Searching among crystals of space group P4/m for a given elastic constant C33

The problem is to find which of 11 crystals of space group P4/m has an elastic constant C33 of 188 GPa, within 8 GPa. The elastic constant C33 is calculated with PET-OMat-S in UPET, for one candidate at a time.

The table below lists the mean nearest-neighbour distance of the candidates, as obtained in earlier calculations.

```
candidate  mean nearest-neighbour distance (Å)
HfTi5Sn4                                 2.789
HfTi5Ge4                                 2.621
MgTa11Si8                                2.544
GaNi5Hg4                                 2.586
MgZr11Si8                                2.642
Li2TaNbO6                                2.069
Zn4GaNi5                                 2.486
Al5Rh4Ru                                 2.576
MgHf11Si8                                2.616
Ta2In3                                   2.914
Cs2CdSnI6                                3.246
```

Since earlier results for crystals of space group P4/m show that a larger mean nearest-neighbour distance mostly accompanies a lower elastic constant C33, we let the mean nearest-neighbour distance guide the choice.

The first candidate is Li2TaNbO6. Its elastic constant C33 comes out as 465 GPa. Too high a value calls for a larger mean nearest-neighbour distance. The next candidate is HfTi5Sn4, at 2.789 Å, and it yields 144 GPa. From a linear estimate based on the last two results, the target should lie at a mean nearest-neighbour distance of about 2.690 Å. The nearest candidate left is MgZr11Si8 (2.642 Å), which gives 187 GPa. The value is within the tolerance of the target, and this crystal is the one sought.